## Looking for the right band gap among crystals that contain gallium

Out of 13 crystals that contain gallium, which one comes to a band gap of 2.0 eV, within 0.1 eV? We check the candidates one after another with r2SCANh in VASP. The crystal structures were relaxed beforehand with PBEsol, a different method from the one used for these values.

Each candidate's mean atomic mass is known in advance, as the table shows:

```json
[
  {"candidate": "AlGa2SbAs2", "structure": "Imm2", "mean atomic mass (u)": 73.01},
  {"candidate": "Ga3AlN4", "structure": "P3m1", "mean atomic mass (u)": 36.52},
  {"candidate": "ScGaO3", "structure": "P6_3/mmc", "mean atomic mass (u)": 32.54},
  {"candidate": "Ga3SbAs2", "structure": "P3m1", "mean atomic mass (u)": 80.13},
  {"candidate": "LiGaHg2Te4", "structure": "I-4", "mean atomic mass (u)": 123.53},
  {"candidate": "ScAlGaInO6", "structure": "Cm", "mean atomic mass (u)": 35.25},
  {"candidate": "GaInSbP", "structure": "P3m1", "mean atomic mass (u)": 84.32},
  {"candidate": "AlGaIn2O6", "structure": "R3", "mean atomic mass (u)": 42.23},
  {"candidate": "Al2GaAsP2", "structure": "P3m1", "mean atomic mass (u)": 43.43},
  {"candidate": "Al2GaCu3O6", "structure": "C2/m", "mean atomic mass (u)": 34.19},
  {"candidate": "GaInCdO4", "structure": "R3m", "mean atomic mass (u)": 51.56},
  {"candidate": "GaB2P3", "structure": "Imm2", "mean atomic mass (u)": 30.71},
  {"candidate": "Al2GaSb2As", "structure": "P3m1", "mean atomic mass (u)": 73.69}
]
```

Among crystals that contain gallium, a higher mean atomic mass has mostly gone together with a smaller band gap in earlier results. That helps decide which candidate to try.

Our first calculation, for AlGaIn2O6, gives 3.7 eV.

That is too high, so the next pick has a higher mean atomic mass: Al2GaSb2As, at 73.69 u. It gives 0.4 eV.

On a straight line through the last two results, the target falls at a mean atomic mass of about 58.44 u. So we try GaInCdO4, the closest one left at 51.56 u, and get 2.0 eV.

This is the crystal we were looking for.